Finding the biaxial strain in the (110) plane that gives SiC (zinc blende) the wanted mean nearest-neighbour distance

The goal is a mean nearest-neighbour distance of 1.9297 Å for SiC (zinc blende), within 0.0010 Å. We vary the biaxial strain in the (110) plane and calculate each setting with RPBE in VASP. The workflow accepts only 0, +1.5, +3 and +4.5 % as settings, so the answer has to come from this list.

The first run, at +3 %, gives 1.9215 Å. So far the result is too low. We know that stretching a crystal usually moves its atoms apart, so the next run uses +4.5 % and gives 1.9295 Å. With this result inside the tolerance, the search is complete.